**Picking a crystal from crystals of four elements by its formation energy**

Goal: find which of 15 crystals of four elements comes to a formation energy of -2.53 eV/atom, within 0.10 eV/atom. I ran MACE-MPA-0+D3(BJ) in MACE 0.3.16, one candidate after another.

The mean nearest-neighbour distance of each candidate is already known from earlier calculations, and I list it in the table below.

```
candidate           mean nearest-neighbour distance (Å)
BaTiAl2O6 (I-42m)                                1.9809
In8Te2Se5S (Pm)                                  2.6621
WMoSe2S2 (Cm)                                    2.4460
LaLuSi2O7 (C2)                                   1.7520
Bi2Sb2Te5S (Pm)                                  2.9440
In4CdAs4Se (R3m)                                 2.6368
MnPbI2Cl2 (P2/m)                                 2.7434
Mg3Zn2CdO6 (P3m1)                                1.9898
LiZr2BiS6 (Pmm2)                                 2.4602
AlAgPt3O8 (R3m)                                  2.0231
Sr2HfSnO6 (P4/mmm)                               2.2105
Ce2CdSnO6 (R3)                                   2.2632
In2CdSe2S2 (C2)                                  2.5356
Mg2ZrGeO6 (Pmm2)                                 1.9080
ZnAl4CdO8 (F-43m)                                1.9404
```

Among crystals of four elements, a larger mean nearest-neighbour distance has mostly gone with a higher formation energy in earlier results, so I let that guide which candidate to try.

The search starts at LiZr2BiS6, whose formation energy is -1.13 eV/atom. That is too high, so next is a crystal with a smaller mean nearest-neighbour distance: AlAgPt3O8, with 2.0231 Å. It gives -0.93 eV/atom. The result for AlAgPt3O8 moved away from the target, against the rule of thumb, so mean nearest-neighbour distance is not all that counts. I continued the search. Since the result is above the target, I picked LaLuSi2O7, with a smaller mean nearest-neighbour distance of 1.7520 Å. Its result is -3.47 eV/atom. From a linear estimate over the last two runs, the mean nearest-neighbour distance should be about 1.8523 Å. The closest remaining candidate is Mg2ZrGeO6 at 1.9080 Å, which gives -2.51 eV/atom. The result for Mg2ZrGeO6 is -2.51 eV/atom, close enough to -2.53 eV/atom. Done after four runs.